Which of 10 crystals that contain sulfur has an elastic constant C13 of 30 GPa, within 1 GPa? The elastic constant C13 is calculated for one candidate at a time with r2SCAN in the unnamed code.

The table lists the volume per atom of each candidate, taken from earlier calculations.

| candidate | structure | volume per atom (Å³) |
|---|---|---|
| Cd5HgSe3S3 | P3m1 | 27.183 |
| Cd5Se2S3 | I-4m2 | 26.720 |
| Ir3Sn2S2 | R-3m | 18.111 |
| ZnBe3Te2S2 | R3m | 19.773 |
| Sn4S5 | I4/m | 24.480 |
| Al3CuP2S2 | P-4m2 | 19.442 |
| LaSc2S4Cl | P4/mmm | 28.672 |
| ZnCd5SeS5 | P31m | 24.877 |
| Ga2CuPS2 | I-4m2 | 19.168 |
| ZnCd5Se3S3 | P3m1 | 26.035 |

Within crystals that contain sulfur, the elastic constant C13 is mostly lower where the volume per atom is larger. Earlier results show this trend. It guides which candidate comes next.

First candidate: ZnBe3Te2S2, with an elastic constant C13 of 32 GPa. Above the target. The search turns to Sn4S5, whose volume per atom is 24.480 Å³, a larger value. Its result is 30 GPa. That is close enough to 30 GPa. This crystal is the one looked for.